### The minimum direct gap of GeSn2N4 (I-42d) as a function of pressure, with a search for a target value

For GeSn2N4 (I-42d), I want the pressure that puts the minimum direct gap at 0.52 eV, within 0.06 eV. The runs use PBE in VASP. I can give results for 0, 4, 8 and 16 GPa only, since these are the settings at which runs are possible.

The run at 8 GPa comes first and gives 1.00 eV. This is above the target, and one run does not show which way to move. A second run at 16 GPa gives 1.47 eV. From a straight line through the last two points, the target should lie at about −0.2 GPa. The closest setting I can use is 0 GPa, and it gives 0.40 eV. The results at 0 GPa and 8 GPa bracket the target. At 4 GPa, between the two, I get 0.72 eV. The closest result I obtained is 0.40 eV, for 0 GPa. It is not within the tolerance of the target. The neighbouring settings 0 GPa and 4 GPa bracket 0.52 eV, and a straight line between their results crosses it at about 1.5 GPa.